This search looks for the pressure that gives NbSbO4 (Cmmm) a volume per atom of 14.0 Å³, with a tolerance of 0.1 Å³. All runs use PBE in SIESTA. The available settings are limited to 0, 4, 8 and 12 GPa.

The first run, at 12 GPa, gives 13.0 Å³.

So far the value was too low. The next setting, 8 GPa, lies on the side indicated by the fact that pressure lowers the volume per atom. Its result was 13.3 Å³.

A linear estimate points to roughly -1.3 GPa, so the next run is at the nearest setting, 0 GPa. It gives 14.0 Å³.

The value is close enough to the target, so no further run is needed. The search took three runs.